The aim was to find the pressure at which the lattice parameter a of YSc4Al2N7 (R3m) reached 3.141 Å, within 0.004 Å. This was determined by calculations with PBE in VASP 6.6.1. No settings other than 0, 4, 8, 12 and 16 GPa could be used for the runs.

Starting at 16 GPa, the calculation gave a value of 3.087 Å. The current value was too low, and because pressure usually shortens the lattice parameters, the search turned to the side this implied. At 12 GPa the result was 3.104 Å.

Drawing a straight line through the two most recent results gave an estimate of about 3.3 GPa. At 4 GPa, the nearest setting available, the value was 3.141 Å. As this was within the tolerance, the search stopped at that point.